Tuning ScTlS2 (P6_3/mmc) to a wanted minimum direct gap by varying the biaxial strain in the (10-10) plane

At what biaxial strain in the (10-10) plane does ScTlS2 (P6_3/mmc) reach a minimum direct gap of 2.62 eV, to within 0.03 eV? Calculations with HSE06 in VASP can settle this. Before these calculations, the structures had been relaxed with a different method, PBE. For this one, runs can be done at -1.2, 0, +1.2 and +2.4 % and nowhere in between.

At 0 % the result is 2.71 eV. Too high, but a single run doesn't show the trend. A second run at +1.2 % gives 2.77 eV.

Fitting a straight line to the last two runs suggests -1.8 %. The closest setting on offer is -1.2 %, and the result is 2.55 eV. This is a case where the available settings are simply too coarse. The results for the neighbours -1.2 % and 0 % bracket 2.62 eV, but neither is within tolerance. The nearest is -1.2 %, at 2.55 eV. A straight-line interpolation between the two suggests about -0.7 %.